Screening crystals of four elements by maximum zone-centre phonon frequency without LO shift

Using PBE in CP2K, we calculate the maximum zone-centre phonon frequency without LO shift of candidates from a set of 12 crystals of four elements, one at a time, until one lies within 20 cm⁻¹ of 130 cm⁻¹.

For each candidate, the volume per atom is known from previous calculations:

| candidate | structure | volume per atom (Å³) |
|---|---|---|
| Ba2HfTiSe6 | Fm-3m | 27.8 |
| LaPdBiSb | P4/nmm | 27.4 |
| Al4SbAs2P | Pm | 24.5 |
| AlGa2As2N | I-4m2 | 19.2 |
| GaAuAsCl | I2_12_12_1 | 28.0 |
| Zr2HfTiSe8 | P-42m | 23.6 |
| B3BiSbAs | P3m1 | 17.9 |
| Zr2HfTiO8 | Immm | 12.3 |
| CdPbTeSe | R3m | 29.6 |
| AlBiAsP | Pmm2 | 28.3 |
| La2PdPtBi2 | R3m | 28.5 |
| Cs2Cd3As2Se | P6/mmm | 62.4 |

Among crystals of four elements, a larger volume per atom mostly goes with a lower maximum zone-centre phonon frequency without LO shift, according to earlier results. That helps us decide which candidate to try. First we calculate AlBiAsP and get 378 cm⁻¹. Since the result is too high, the next candidate should have a larger volume per atom. We take CdPbTeSe (29.6 Å³) and get 125 cm⁻¹. That matches the target within the tolerance, and the search ends with this crystal.